## Finding the pressure that brings Pt2Si (P6_3/mmc) to a chosen volume per atom

To find where the volume per atom of Pt2Si (P6_3/mmc) comes to 14.924 Å³, within 0.050 Å³, we vary the pressure and calculate each setting with PBE in GPAW 26.7.0. Only the settings 0, 3, 6 and 12 GPa are available for calculation.

The first run, at 12 GPa, gives 14.266 Å³. The value so far is too low. Since pressure lowers the volume per atom, the next run moves to 3 GPa, which gives 14.928 Å³. That meets the target of 14.924 Å³ within the tolerance, so no further runs are needed.